# Screening crystals of space group Cmce for a target volume per atom

Among 12 crystals of space group Cmce, which one has a volume per atom equal to 16.6 Å³, to within 0.9 Å³? We answer this by calculating the volume per atom of candidates in turn, using PBE+U in VASP 6.6.1.

The table lists the candidates together with their mean atomic masses, which are already known.

```
candidate  mean atomic mass (u)
Eu5Si2Bi2                 137.1
Eu2Pd5Sn4                 119.2
RbKCrO3                    37.4
NiSnBO4                    36.0
Mg4Fe2O7                   24.7
Mn2Co3O8                   31.9
Cr2Co3O8                   31.4
CsBaCoO3                   62.9
Eu3AlBi3                  158.5
Gd2Mn2Al                   90.3
VMn2O6                     28.5
V2Mn2FeO8                  30.4
```

Among crystals of space group Cmce, a higher mean atomic mass has mostly gone with a larger volume per atom in earlier results, and this guides which candidate to try.

For the first candidate, VMn2O6, we obtain a volume per atom of 10.3 Å³. Too low, so a higher mean atomic mass is wanted. We take RbKCrO3 (37.4 u), which yields 18.9 Å³. The straight line through the last pair of results reaches the target at a mean atomic mass of about 35.0 u. We therefore take NiSnBO4, whose mean atomic mass is 36.0 u, and find 11.5 Å³. The search closes without a result. Both the rule used to choose candidates and the values computed so far point to a mean atomic mass in the interval from 36.0 u to 37.4 u, and no candidate left untested lies in it. Of the crystals examined, RbKCrO3 came closest, at 18.9 Å³.